The question is at which strain along [110] under uniaxial stress the mean nearest-neighbour distance of ZrO2 (P4_2/nmc) reaches 2.074 Å, within 0.001 Å. Calculations with LDA in CP2K provide the answer. Only the settings 0, +1.2, +2.4 and +3.6 % can be examined, as the runs are restricted to these values.

The search begins at +2.4 %, where the value is 2.077 Å.
Because stretching a crystal usually moves its atoms apart, a result that is too high points to the side of the range where 0 % lies, and the run at that setting gave 2.070 Å.
From the last two runs, a linear estimate puts the target at roughly +1.4 %. The closest setting that can be used is +1.2 %, where the value is 2.074 Å.
That result falls within the tolerance, which brought the search to an end.